The task: find one of 10 crystals of space group C2/m whose band gap is 0.70 eV, within 0.10 eV. We calculate candidates one by one with LAK in VASP. Before these calculations we relax all structures with PBEsol.

The mean atomic mass needs no new calculation. The table shows it for each candidate.

| candidate | mean atomic mass (u) |
|---|---|
| Sc2InN3 | 41.13 |
| WN | 98.92 |
| V2CdO6 | 34.48 |
| Zr2Ti3N5 | 39.61 |
| V2TeSe | 77.11 |
| YSc3In2P3N3 | 49.03 |
| TlBiTeSe | 154.98 |
| HfTa3O8 | 70.78 |
| Ga2O3 | 37.49 |
| Fe3Ni | 56.56 |

For crystals of space group C2/m, earlier results link the two properties: when the mean atomic mass is higher, the band gap is mostly smaller. We choose candidates with this in mind.

The search begins with WN, at a band gap of 0.00 eV. Too low. V2TeSe has a lower mean atomic mass, 77.11 u. Its result is 0.00 eV. This is too low. So we pick a crystal with a lower mean atomic mass: Fe3Ni, with 56.56 u. It gives 0.00 eV. We need a higher value, so we move to a lower mean atomic mass. Ga2O3 has 37.49 u and gives 3.25 eV. A straight line through the last two results puts the target at a mean atomic mass of about 52.45 u. YSc3In2P3N3 comes nearest among those left, with 49.03 u. It gives 0.69 eV. This is within the tolerance of the target, and the search stops after five runs.